### Searching crystals that contain lead for a target band gap

We searched 10 crystals that contain lead for one with a band gap of 0.873 eV, within 0.090 eV. Each candidate was calculated in turn with PBEsol in VASP 6.6.1. All structures were first relaxed with PBE. For each candidate, the table gives the known mean atomic mass.

```
candidate	structure	mean atomic mass (u)
K3NaPb8	P3m1	150
ScNbPb2O6	Pmm2	65
Cs2SnPbI3Cl3	Pmmm	108
Au4SnPbP4	Amm2	124
AlAg6Pb	Pmm2	110
Zr2SiPbO8	I-4	45
Si2Ge3Sn6Pb	C2	99
CdPbS2	Cm	96
Pb2ClOF	Cmme	97
GaHg2PtPb2	R-3m	180
```

Earlier results for crystals that contain lead show that those with a higher mean atomic mass mostly have a smaller band gap. We used this to guide the choice.

The first candidate is Au4SnPbP4. Its band gap is 0.000 eV. The result falls short of the target. CdPbS2, with its lower mean atomic mass of 96 u, gives 0.911 eV. The result lies within the tolerance. This crystal is the one sought for a target of 0.873 eV, found after two runs.